**Tuning the density of LiI (rock salt) by biaxial strain in the (001) plane**

The question is which biaxial strain in the (001) plane gives LiI (rock salt) a density of 4.45 g/cm³, allowing a deviation of 0.01 g/cm³. I answer it with VASP, at the PBEsol level. Calculations can be done at -3, -2, -1 and 0 % and at no other settings.

At 0 % the result is 4.32 g/cm³. The value so far is too low. Since stretching a crystal usually lowers its density, I move to −2 %, which gives 4.45 g/cm³. This meets the target of 4.45 g/cm³ within the tolerance, so no further run is needed.